Searching crystals that contain molybdenum for a target density

The question here is which of 15 crystals that contain molybdenum has a density of 6.95 g/cm³, within 0.10 g/cm³, with the density calculated for one candidate at a time at the PET-MAD-S 1.6+D3(BJ) level in UPET 0.3.1.

The mean atomic mass of every candidate is already known and is listed in the following table.

| candidate | mean atomic mass (u) |
|---|---|
| Mo4Se3S5 (Cm) | 65.08 |
| MoSn2 (P6_222) | 111.12 |
| WMoS4 (Pmma) | 68.01 |
| W3MoS8 (Pmm2) | 75.33 |
| Mo2Se3S (P-6m2) | 76.81 |
| WMo3Se2S6 (Imm2) | 68.50 |
| WMoTeS3 (Cm) | 83.93 |
| WMoO4 (P-6m2) | 57.30 |
| NbReMoS6 (Cm) | 63.05 |
| WMoS4 (P-6m2) | 68.01 |
| Mo2SeS3 (C2/m) | 61.18 |
| CaMoN2 (P6_3/mmc) | 41.01 |
| WMoSe4 (Pmma) | 99.28 |
| MoSe2 (R3m) | 84.63 |
| Mo2TeSe3 (Imm2) | 92.74 |

Among crystals that contain molybdenum, earlier results indicate that a higher mean atomic mass mostly goes together with a higher density, which served as a guide in selecting the next candidate.

The search starts with WMoS4 (P-6m2), for which the calculation gives 6.31 g/cm³. Too low a result leads next to Mo2Se3S, whose mean atomic mass of 76.81 u is higher, and the calculation gives 6.40 g/cm³. Since the target is undershot, the next candidate is MoSe2, whose mean atomic mass is higher at 84.63 u, and it returns 6.83 g/cm³. The value lies below the target, which points to a candidate whose mean atomic mass is higher. For Mo2TeSe3, with 92.74 u, the result is 7.03 g/cm³. As this result meets the target within the tolerance, this crystal is the one being looked for, and the search was complete after four runs.